The aim is to find the pressure at which CuCrO2 (C2/m) has a density of 6.55 g/cm³, within 0.04 g/cm³. Method: PBEsol in VASP 6.6.1. The available settings are 0, 5, 10 and 20 GPa, and no others can be run.

Starting at 0 GPa gives 5.84 g/cm³. 5 GPa comes next, because pressure raises the density and the value so far is too low. It gives 6.04 g/cm³.

The last two results, joined by a straight line, hit the target at about 17.7 GPa. A run at 20 GPa, the nearest setting, gives 6.58 g/cm³. This meets the target of 6.55 g/cm³ within the tolerance, and the search ends after three runs.